This search looked for a crystal among 8 crystals that contain palladium whose longitudinal speed of sound was 4.71 km/s to within 0.02 km/s. Each candidate was calculated separately with EAM in LAMMPS. The following values of mean nearest-neighbour distance, one per candidate, came from earlier calculations.

\begin{tabular}{lrr}
\hline
candidate & structure & mean nearest-neighbour distance (Å) \\
\hline
Co3Ni7PdPt & Pmmm & 2.492 \\
Fe3Pd3Pt2 & P-4m2 & 2.632 \\
Co2NiPd & Cmmm & 2.582 \\
Fe9Pd2Pt & Cmmm & 2.577 \\
Au3Pd5 & I4/mmm & 2.800 \\
FeCo2Pd & P2/m & 2.590 \\
AgPd3 & Cu3Au type & 2.779 \\
Co2PdPt & P4/mmm & 2.614 \\
\hline
\end{tabular}

Among crystals that contain palladium, a larger mean nearest-neighbour distance had mostly gone with a lower longitudinal speed of sound in earlier results, and the choice was guided by this.

1. Fe3Pd3Pt2 was calculated first and gave 4.65 km/s.
2. Being too low, the value called for a crystal with a smaller mean nearest-neighbour distance. Co2PdPt, at 2.614 Å, was chosen and gave 4.72 km/s.

Co2PdPt met the target with 4.72 km/s, after two runs.